## Matching a wanted elastic constant C12 within crystals that contain gallium

Which of 11 crystals that contain gallium has an elastic constant C12 of 12.1 GPa, within 1.0 GPa? We calculate the elastic constant C12 for one candidate at a time with SG4 in VASP 6.6.1. Earlier calculations give the formation energy of each candidate, as listed below.

```json
[
  {"candidate": "Ga2TeSe2 (I4_1md)", "formation energy (eV/atom)": -0.4560},
  {"candidate": "Ga3CuP2Te2 (P-4m2)", "formation energy (eV/atom)": -0.2497},
  {"candidate": "Ga3InSb4 (P-43m)", "formation energy (eV/atom)": -0.0459},
  {"candidate": "Ga3CuP2S2 (P-4m2)", "formation energy (eV/atom)": -0.4494},
  {"candidate": "Zn2GaAgTe4 (I-42m)", "formation energy (eV/atom)": -0.2701},
  {"candidate": "Al4GaAs3P2 (I-4m2)", "formation energy (eV/atom)": -0.3789},
  {"candidate": "Ga2In5Sb7 (R3m)", "formation energy (eV/atom)": -0.0110},
  {"candidate": "Ga2TeS2 (I4_1md)", "formation energy (eV/atom)": -0.5274},
  {"candidate": "Sc2GaAg (P4/mmm)", "formation energy (eV/atom)": -0.4848},
  {"candidate": "Sc2ZnGa (P4/mmm)", "formation energy (eV/atom)": -0.5393},
  {"candidate": "Ga3CuP2Se2 (P-4m2)", "formation energy (eV/atom)": -0.3926}
]
```

The search draws on earlier results for crystals that contain gallium, which show that a higher formation energy mostly comes with a higher elastic constant C12.

For the first candidate, Al4GaAs3P2, the calculation yields an elastic constant C12 of 33.1 GPa. Since the value is too high, the next choice is Sc2ZnGa, with a lower formation energy of -0.5393 eV/atom. The calculation returns 9.3 GPa. We next calculate Ga2TeS2, whose formation energy of -0.5274 eV/atom lies nearest to the estimate of about -0.5204 eV/atom from a straight line through the last two results. It gives 12.4 GPa. This meets the target of 12.1 GPa, and the search stops after three runs.